### Biaxial strain in the (0001) plane needed for a target volume per atom in TaNbC2 (R-3m)

Target: a volume per atom of 11.67 Å³ for TaNbC2 (R-3m), within 0.04 Å³. Setting varied: biaxial strain in the (0001) plane. Method: PBE in the unnamed code. Values are available at -3, -1.5, 0, +1.5 and +3 %. Other settings have no entries.

The search begins at 0 %, with a result of 11.25 Å³.

So far the result is too low. We know that stretching a crystal usually gives it more volume. This points to +1.5 %, which gives 11.47 Å³.

The last two runs give a linear estimate of about +2.9 %. The next run is at +3 %, the nearest available setting. It gives 11.68 Å³.

This matches the target of 11.67 Å³ within the tolerance. The search stops after three runs.